**A target Debye temperature among crystals that contain iron**

Here the search runs over 14 crystals that contain iron, seeking a Debye temperature of 651.4 K within 10.0 K. We compute one candidate at a time, with PET-OMat-S in UPET 0.3.1.

For reference, the table below lists the mean nearest-neighbour distance of every candidate, taken from earlier calculations.

```
candidate            mean nearest-neighbour distance (Å)
FeCo3Si2 (Cm)                                      2.343
Sc2GaFe3 (P6_3/mmc)                                2.590
Al2FeRuO6 (R3)                                     1.917
HfFe2PbO6 (R3)                                     2.050
FeNi2Pt (Pmma)                                     2.501
K3Fe2Cl7 (I4/mmm)                                  2.665
FeCoNi9Pt (P3m1)                                   2.482
FeCo3Pt2 (P3m1)                                    2.526
Fe2NiPt (P4/mmm)                                   2.600
VAl2Fe4W (P4/mmm)                                  2.495
MnFeW2 (P4/mmm)                                    2.600
Al5Fe3 (P4/mmm)                                    2.456
Fe4Co2SiGe (P-4m2)                                 2.444
MnFe4Co3Pt2 (Pm)                                   2.481
```

We choose with a rule drawn from earlier results for crystals that contain iron: a larger mean nearest-neighbour distance mostly means a lower Debye temperature. We start with VAl2Fe4W, whose Debye temperature comes out as 518.6 K. That is too low, so next we take a crystal with a smaller mean nearest-neighbour distance: FeCo3Si2, whose mean nearest-neighbour distance is 2.343 Å. It gives 427.0 K. This is a step in the wrong direction: FeCo3Si2 departs from the target despite the rule of thumb. So the mean nearest-neighbour distance does not decide everything, and we carry on. To bring the value up, we pick Al2FeRuO6, whose mean nearest-neighbour distance of 1.917 Å is smaller. This yields 643.8 K. That matches 651.4 K within the tolerance, so this crystal is the one sought, found after three runs.